The task is to find, among 10 crystals that contain nitrogen, a crystal with an effective hole mass of 0.47 mₑ, within 0.04 mₑ. Candidates are calculated one after another with LDA in CP2K 2026.2. All structures were first relaxed with r2SCAN, and the calculations were then performed on them.

The following table gives the minimum direct gap of the candidates, as obtained in earlier calculations.

```json
[
  {"candidate": "Al3Ga3In2N8", "structure": "Pm", "minimum direct gap (eV)": 1.1},
  {"candidate": "Sc7AlN8", "structure": "Fmm2", "minimum direct gap (eV)": 1.3},
  {"candidate": "Al5B2N7", "structure": "R3m", "minimum direct gap (eV)": 3.8},
  {"candidate": "Ge3N4", "structure": "P31c", "minimum direct gap (eV)": 2.4},
  {"candidate": "Al2BN3", "structure": "P6_3mc", "minimum direct gap (eV)": 4.8},
  {"candidate": "AlGaB2N4", "structure": "Cm", "minimum direct gap (eV)": 4.1},
  {"candidate": "SiGe5N8", "structure": "Pm", "minimum direct gap (eV)": 2.7},
  {"candidate": "Sc5Al3N8", "structure": "R-3m", "minimum direct gap (eV)": 1.4},
  {"candidate": "YInAsN", "structure": "P3m1", "minimum direct gap (eV)": 0.7},
  {"candidate": "Y6ScInN8", "structure": "C2/m", "minimum direct gap (eV)": 0.6}
]
```

Earlier results for crystals that contain nitrogen show that those with a larger minimum direct gap mostly have a larger effective hole mass. This guides the choice of the next candidate.

The first candidate is Al3Ga3In2N8, and its effective hole mass comes out as 0.61 mₑ.

The result exceeds the target. The next candidate therefore has a smaller minimum direct gap: Y6ScInN8 (0.6 eV), which gives 0.51 mₑ.

This crystal is therefore the one that was sought, and the search ends here.